Question: which of these 12 crystals that contain silicon reaches a density of 4.969 g/cm³, within 0.200 g/cm³? I answer it by calculating candidates one by one with SevenNet-l3i5 in SevenNet.

The mean atomic mass of each candidate is already known and listed below.

```
candidate	structure	mean atomic mass (u)
TiCr2Si6	C222	35.60
Si3SnO8	Fmm2	27.58
DyCoSi	Pnma	83.17
Ce4Fe2IrRuSi4	I-42m	89.82
Si5GeN8	Pm	23.22
SiGeSn4O8	P3m1	50.25
VCo2Si	Heusler	49.22
CoWSi4	P4/mmm	59.19
ZrTiSi2	Pmn2_1	48.82
ZrTiW2Si4	Pmm2	77.39
Si7GeC8	R3m	22.83
La5Si3	P6_3/mcm	97.35
```

Earlier results for crystals that contain silicon show that those with a higher mean atomic mass mostly have a higher density. I use this to choose the next candidate. My first choice is La5Si3, which gives 5.450 g/cm³. The result is above the target. Next I try Ce4Fe2IrRuSi4, whose mean atomic mass is lower (89.82 u), and obtain 7.776 g/cm³. This is against the rule of thumb: Ce4Fe2IrRuSi4 lies further from the target. Other factors besides the mean atomic mass matter, so I keep searching. To bring the value down I need a lower mean atomic mass, so I calculate VCo2Si (49.22 u) and find 7.155 g/cm³. To bring the value down I need a lower mean atomic mass, so I calculate Si7GeC8 (22.83 u) and find 3.536 g/cm³. The straight line through the last two results crosses the target at a mean atomic mass of about 33.28 u. I therefore calculate TiCr2Si6 (35.60 u), which gives 4.653 g/cm³. Since that falls short, I pick ZrTiSi2, with the higher mean atomic mass of 48.82 u. Its result is 4.922 g/cm³. This crystal meets the requirement, and the search ends.